We used the unnamed code with r2SCAN+D4 to work out which thickness of a film with (10-10) faces gave CdS (wurtzite) a mean nearest-neighbour distance of 2.452 Å, allowing 0.002 Å either way. Only the settings 3.6, 7.1, 10.7 and 14.3 Å are admissible for the calculations.

We started at 10.7 Å and got 2.480 Å. The value so far was too high. One point could not tell us the direction, so a second run at 14.3 Å was needed, and it gave 2.493 Å.

That step went the wrong way, so we crossed to the other side and ran at 7.1 Å. It gave 2.460 Å. Since the last step had not gone far enough, we went on past it to 3.6 Å. That gave 2.453 Å. This was close enough to 2.452 Å, so no further runs were needed.

All of the runs from above are collected in the table below, first to last.

| thickness (Å) | mean nearest-neighbour distance (Å) |
|---|---|
| 10.7 | 2.480 |
| 14.3 | 2.493 |
| 7.1 | 2.460 |
| 3.6 | 2.453 |